Target: a mean nearest-neighbour distance of 2.6537 Å ± 0.0300 Å. Candidates: 10 crystals of space group Pm that contain germanium. Method: PET-OMat-S, UPET, one candidate per run. For each candidate the mean atomic mass is known in advance. The table gives these values.

| candidate | mean atomic mass (u) |
|---|---|
| Ni3Pt5Si3Ge | 109.0 |
| Si5GeP8 | 32.9 |
| GeSn3C4 | 59.6 |
| PtIrSiGe | 122.0 |
| PdIrSiGe | 99.8 |
| Si8GeC7 | 23.8 |
| GeSnTe2 | 111.6 |
| Ti2Ta2Si3Ge | 76.8 |
| Ni6Ir2Si3Ge | 74.5 |
| NiIrSiGe | 87.9 |

Earlier results for crystals of space group Pm that contain germanium show that those with a higher mean atomic mass mostly have a larger mean nearest-neighbour distance. This guides the choice of candidates.

The search starts with Si5GeP8, which gives 2.2511 Å.

The result falls short of the target. The next candidate therefore has a higher mean atomic mass: Ti2Ta2Si3Ge (76.8 u), which gives 2.6669 Å.

This crystal meets the target of 2.6537 Å, which concludes the search after two runs.